Runs with rev-vdW-DF2 in VASP were made to find the pressure at which AlGa3B2N6 (Amm2) had a lattice parameter c of 15.7560 Å, within 0.0005 Å. The workflow allowed runs at 0, 0.5, 1 and 2 GPa and at no other settings.

A first calculation was made at 0 GPa. The result was 15.7600 Å.

At this point the result was too high. It is known that pressure usually shortens the lattice parameters. The search therefore moved to 1 GPa, which gave 15.7558 Å.

This was within the tolerance of the target, and the search ended after two runs.

Interpolating between the runs, exactly 15.7560 Å would have been reached at about 0.952 GPa.